The pressure at which La2ScFeSe6 (Fm-3m) attains a specified density

The aim is to find the pressure at which La2ScFeSe6 (Fm-3m) attains a density of 6.42 g/cm³ (tolerance 0.02 g/cm³). Calculations with CHGNet 0.3.0 in the chgnet package are used to answer this. Results can be obtained at 0, 1, 2 and 3 GPa. Intermediate or additional settings are not available.

A first calculation is made at 0 GPa, with the result 6.10 g/cm³.

At this stage the result is too low. It is known that pressure raises the density. The search therefore moves to 1 GPa, where the value is 6.23 g/cm³.

The straight line through the previous two results meets the target at about 2.5 GPa. Taking the nearest available setting, 2 GPa, the value obtained is 6.35 g/cm³.

From the last two runs, a linear estimate puts the target at approximately 2.6 GPa. The nearest setting that can be used is 3 GPa, which gives 6.41 g/cm³.

This meets the target within the tolerance. The search concludes after four runs.